Using LAK in VASP, we calculate the effective electron mass of 12 crystals that contain germanium one by one until a value of 0.779 mₑ, within 0.020 mₑ, is found. Earlier calculations give the band gap for every candidate, as listed in the following table.

```
candidate,structure,band gap (eV)
KSrGeO3F,P-6m2,3.005
Ge3N4,P6_3/m,2.775
Ti2SiGeO8,C2/m,1.697
ZrGe2SnO6,P4/mmm,1.698
Hf2SiGeO8,I-4m2,5.741
Hf2SiGeO8,C2/m,2.423
HfGeO4,I4_1/a,5.046
Si3Ge5,R3m,1.089
Li8SiGeO8,Amm2,5.380
HfGeO4,R-3m,2.205
Li2GeTeO6,R3,2.786
GeSnO4,P-42_1m,1.898
```

For crystals that contain germanium, earlier results indicate that the effective electron mass is mostly larger where the band gap is larger. This trend guides the search.

1. The first candidate is KSrGeO3F, with a calculated effective electron mass of 0.523 mₑ.
2. This is below the target, so a crystal with a larger band gap is next: HfGeO4 (I4_1/a), with 5.046 eV. It gives 0.785 mₑ.

After two runs, the target is met by HfGeO4 (I4_1/a), with 0.785 mₑ.